Determination of the shear strain between [110] and [001] at which BaZrO3 (cubic perovskite) attains a specified minimum direct gap

The aim is a minimum direct gap of 3.70 eV (tolerance 0.01 eV) for BaZrO3 (cubic perovskite), to be reached by adjusting the shear strain between [110] and [001]. All runs are carried out with the unnamed code at the r2SCAN level. Runs are limited to the following settings: 0, +1.5, +3 and +4.5 %.

A first calculation is made at 0 %, with the result 3.96 eV. The first run was made at an extreme of the available settings, and the value obtained was too high. Only the settings on one side therefore remain, and +3 % is taken next. It gives 3.79 eV. A straight line through the last two runs reaches the target at about +4.6 %. The nearest available setting, +4.5 %, gives 3.70 eV. The target of 3.70 eV is thus reached within the tolerance, and the search ends here.